## Searching crystals that contain cadmium for a wanted effective electron mass

From 13 crystals that contain cadmium, find one with an effective electron mass of 0.477 mₑ, to within 0.010 mₑ. Candidates are calculated singly with r2SCAN+D3(BJ) in VASP 6.6.1.

The minimum direct gap of each candidate is known from earlier calculations:

```
candidate          structure  minimum direct gap (eV)
K2CdCl2F2             P4/mmm                      4.8
Na2CdCl2F2            P4/mmm                      4.6
Cs2CdCl2F2            P4/mmm                      4.5
MgCdH4O4                C2/m                      3.6
Zn3CdCl8                R-3m                      4.7
K2CdBr2F2             P4/mmm                      4.1
ZnCd5Se3S3              P3m1                      1.2
RbCdCl3     cubic perovskite                      3.3
Rb2CdCl2F2            P4/mmm                      4.7
CdAl2O4               spinel                      3.5
CdTe             zinc blende                      1.2
Cd3Br4Cl2                P-1                      3.7
BeCd5Se3S3              P3m1                      1.3
```

Since earlier results for crystals that contain cadmium mostly pair a larger minimum direct gap with a larger effective electron mass, this trend directs the search.

The search begins with Na2CdCl2F2, which gives 0.496 mₑ. Since the value is too high, the search moves to a smaller minimum direct gap. The choice is Cs2CdCl2F2 (4.5 eV), which gives 0.483 mₑ. The search therefore ends here, after two runs, with the crystal that reaches 0.477 mₑ.